**Matching a set surface energy within films that contain antimony**

Which of the 10 films that contain antimony reaches a surface energy of 0.46 J/m², within 0.02 J/m², follows from calculations with SevenNet-l3i5 in SevenNet, run for one candidate at a time.

For each candidate, the mean nearest-neighbour distance is already known from earlier calculations:

```
candidate          crystal structure    film  mean nearest-neighbour distance (Å)
In2SbAs(100)                   P-4m2  11.4 Å                                2.755
AlSb(110)                zinc blende   4.4 Å                                2.645
CdSb(010)                       Pbca  12.4 Å                                2.855
Ga2SbP(100)                   Pmn2_1   6.2 Å                                2.420
Li2PtSb(110)                   F-43m   6.7 Å                                2.637
TlSbTe2(11-20)                  R-3m   9.0 Å                                2.982
In6SbAs3P2(10-10)               P31m  19.3 Å                                2.629
Zr2Co2SbP(11-20)                 R3m   8.3 Å                                2.471
InSb(110)                zinc blende   7.0 Å                                2.862
FeSbS(010)                    P2_1/c  11.7 Å                                2.303
```

For films that contain antimony, earlier results link a larger mean nearest-neighbour distance to a lower surface energy in most cases. The choice of the next candidate follows this trend.

The search starts with AlSb(110), whose surface energy comes out at 0.43 J/m². Too low. A candidate with a smaller mean nearest-neighbour distance follows, namely In6SbAs3P2(10-10) at 2.629 Å, and yields 0.46 J/m². This crystal is the one the search looks for, so the search stops here.